This search looks for a crystal with an effective hole mass of 1.736 mₑ, within 0.040 mₑ, among 8 crystals that contain germanium. Each candidate in turn gets a TASK calculation in GPAW. Before these calculations, we relax all crystal structures with PBEsol. Earlier calculations provide the following values of the minimum direct gap for the candidates.

```
candidate              minimum direct gap (eV)
BaGeO3 (Amm2)                            2.544
ZrGeO4 (Cmmm)                            2.642
Si4GePb (Imm2)                           0.434
BaAlGeH (P3m1)                           1.848
HfGeO4 (Cmmm)                            2.974
TiPdGe (half-Heusler)                    1.700
TiNiGe (half-Heusler)                    1.794
HfGe5N8 (I-4)                            2.507
```

Earlier results for crystals that contain germanium show that those with a larger minimum direct gap mostly have a larger effective hole mass. This guides the choice of the next candidate. We start with BaAlGeH, which gives 1.302 mₑ. To bring the result up toward the target, we choose a larger minimum direct gap: HfGe5N8 with 2.507 eV, giving 1.205 mₑ. For HfGe5N8, the rule of thumb fails: the result moves away from the target. The minimum direct gap is therefore only a rough guide, and we keep searching. To bring the result up toward the target, we choose a larger minimum direct gap: HfGeO4 with 2.974 eV, giving 1.732 mₑ. This meets the target of 1.736 mₑ, and the search stops after three runs.